Task: among 16 crystals that contain niobium, find one with a maximum zone-centre phonon frequency without LO shift of 889.42 cm⁻¹ (tolerance 20.00 cm⁻¹). Method: PBEsol, in Quantum ESPRESSO 7.5, one candidate per run. The volume per atom of each candidate is known from earlier calculations:

```
candidate   structure  volume per atom (Å³)
TaNbCN           Pmm2                 10.94
Hf2NbC2N         I4mm                 11.55
ScNbO4           Cmmm                 11.74
Ca2ScNbO6        Pmm2                 13.09
NbSe            Pm-3m                 20.69
Ba2ScNbO6        Amm2                 13.95
Nb2C        CdI2 type                 13.79
NbAl3            Cmmm                 16.14
NbZn3      Cu3Au type                 14.50
Li2TaNbO6         R-3                 10.55
TaNbSb2          Imm2                 20.67
NbCo2Rh        P4/mmm                 12.47
NbRhIr2        P4/mmm                 14.48
Ta3NbC4         Pm-3m                 10.95
Nb2Ge       CdI2 type                 17.77
K2TaNbO6       P4/mmm                 12.67
```

Earlier results for crystals that contain niobium show that those with a larger volume per atom mostly have a lower maximum zone-centre phonon frequency without LO shift. This guides the choice among the candidates. For Nb2C, the first candidate, the maximum zone-centre phonon frequency without LO shift is 633.23 cm⁻¹. Below the target, so the choice moves to a smaller volume per atom. Li2TaNbO6 (10.55 Å³) gives 891.49 cm⁻¹. This crystal is the one sought, and the search ends.